**The pressure at which HgTe (zinc blende) reaches the lattice parameter a I was after**

For HgTe (zinc blende), I searched for the pressure that sets its lattice parameter a to 6.28 Å, within 0.01 Å, using PET-MAD-S 1.6 in UPET. The settings available to me were limited to 0, 2, 4 and 8 GPa.

The first calculation, at 2 GPa, comes out at 6.48 Å. So far the value was too high. It is well established that pressure usually shortens the lattice parameters, so the next setting to try was 4 GPa, and it gave 6.40 Å. Drawing a straight line through the last two results, I expect the target near 7.0 GPa. I ran the closest available setting, 8 GPa, and got 6.28 Å. That is close enough to the target of 6.28 Å, so the search ends after three runs.